## Searching crystals of space group P6_222 for a given formation energy

Which of 10 crystals of space group P6_222 has a formation energy of -0.259 eV/atom, within 0.060 eV/atom? The formation energy is calculated with PBE+U in VASP, one candidate at a time. For each candidate the volume per atom is already known from earlier calculations:

| candidate | volume per atom (Å³) |
|---|---|
| MnAgGeO4 | 13.4 |
| NaMnAlO4 | 15.6 |
| EuPt2C | 17.1 |
| GdPt2C | 16.7 |
| LiFeGeO4 | 15.8 |
| CrCuGeO4 | 16.9 |
| NaCoGeO4 | 15.5 |
| FeAgGeO4 | 16.9 |
| EuPt2B | 17.5 |
| CrAgGeO4 | 15.2 |

For crystals of space group P6_222, earlier results show that volume per atom and formation energy mostly rise together: a larger volume per atom usually means a higher formation energy. The choice follows from this.

1. We begin with LiFeGeO4. Its formation energy comes out as -2.012 eV/atom.
2. The value falls short of the target, which points to a crystal with a larger volume per atom. EuPt2C has 17.1 Å³, and its calculation gives -0.299 eV/atom.

This crystal meets the target of -0.259 eV/atom within the tolerance, so it is the one we wanted.